Among 10 crystals of two elements, one with a minimum direct gap of 3.5 eV, within 0.1 eV, is sought. Calculations use PBEsol in the unnamed plane-wave code, one candidate per run.

Known mean atomic mass for all candidates is listed below.

```
candidate     structure  mean atomic mass (u)
SnF4             I4/mmm                  38.9
MgTe        zinc blende                  76.0
Li2S       antifluorite                  15.3
SrO           rock salt                  51.8
PbS         zinc blende                 119.6
InP         zinc blende                  72.9
CdTe             P3_121                 120.0
AgCl          rock salt                  71.7
MgH2          CdI2 type                   8.8
CaS           rock salt                  36.1
```

Among crystals of two elements, a higher mean atomic mass has mostly gone with a smaller minimum direct gap in earlier results. The search uses this to choose candidates.

First run: PbS, giving 1.1 eV. SrO follows, chosen for its lower mean atomic mass of 51.8 u. Result: 3.3 eV. From a straight line through the last two points, the target lies at a mean atomic mass of roughly 45.6 u. SnF4, with 38.9 u, comes closest and gives 3.5 eV. The target is met within the tolerance, and this crystal ends the search.